The question was which biaxial strain in the (111) plane brings the extinction coefficient at 589 nm of Pd3Sn (Cu3Au type) to 4.41, give or take 0.01. I answered it with AK13 runs in VASP. I didn't relax the structures with the method used here. They had been relaxed with r2SCAN beforehand. Keep in mind that the settings are limited to -3, -1.5, 0, +1.5 and +3 %.

At 0 %, the result was 4.48.

That is too high. One run doesn't tell which way to go, so I ran a second one at +3 %. It gave 4.41.

So +3 % does it, with 4.41. In total I needed two runs.